Among 11 crystals of two elements, a crystal with a transverse speed of sound of 6.8 km/s (tolerance 0.2 km/s) was sought. Each candidate was calculated in turn with MACE-MPA-0 in MACE. Values of mean nearest-neighbour distance for all candidates, taken from previous calculations, were as follows.

\begin{tabular}{lrr}
\hline
candidate & structure & mean nearest-neighbour distance (Å) \\
\hline
Co3Cu & C2/m & 2.486 \\
Si3N4 & I-43d & 1.755 \\
Hf3Pt & Pm-3n & 2.780 \\
ZnO & wurtzite & 2.003 \\
HfPd & CsCl type & 2.881 \\
In4Ag3 & I4/mmm & 3.047 \\
GaAs & rock salt & 2.666 \\
CrSi2 & I4/mmm & 2.477 \\
FeSi & P2\_13 & 2.259 \\
RuO2 & Pa-3 & 2.019 \\
Ir3O8 & Cmmm & 1.924 \\
\hline
\end{tabular}

Among crystals of two elements, earlier data showed mean nearest-neighbour distance and transverse speed of sound mostly moving in opposite directions: a larger mean nearest-neighbour distance usually meant a lower transverse speed of sound. Candidates were picked accordingly. Hf3Pt was calculated first. Its transverse speed of sound came out at 1.2 km/s. To bring the value up, a smaller mean nearest-neighbour distance was needed. Si3N4, at 1.755 Å, was calculated and returned 6.7 km/s. The result met the target of 6.8 km/s within the tolerance, so this was the crystal being sought.